We looked for a density of 9.472 g/cm³, within 0.300 g/cm³, among 12 crystals that contain nickel. One candidate at a time was calculated with vdW-DF-cx in SIESTA 5.4.2. Each candidate is listed below with its known mean atomic mass.

| candidate | mean atomic mass (u) |
|---|---|
| NbNiS4 (P-6m2) | 46.6 |
| NbNi3 (Pmmn) | 67.2 |
| Fe2NiPt (Pmmm) | 91.4 |
| NiAuSn8 (C222) | 120.5 |
| NiSi (P4/mmm) | 43.4 |
| HfNiSi (half-Heusler) | 88.4 |
| TlNiSb2 (P-4m2) | 126.6 |
| NiPt (P4/mmm) | 126.9 |
| Fe6NiPt (P4/mmm) | 73.6 |
| Ni2RhIrMo12 (Fm-3) | 97.7 |
| V2MnNi (P4/mmm) | 53.9 |
| Al2InNi (P2/m) | 56.9 |

In earlier results for crystals that contain nickel, crystals whose mean atomic mass is higher mostly have a higher density. We rely on this trend when selecting candidates.

For the first candidate, Fe2NiPt, the density came out as 12.330 g/cm³.

The value was too high. The next candidate, NbNi3, has a lower mean atomic mass of 67.2 u, and it gave 9.305 g/cm³.

It is therefore the crystal that was looked for. The search required two runs.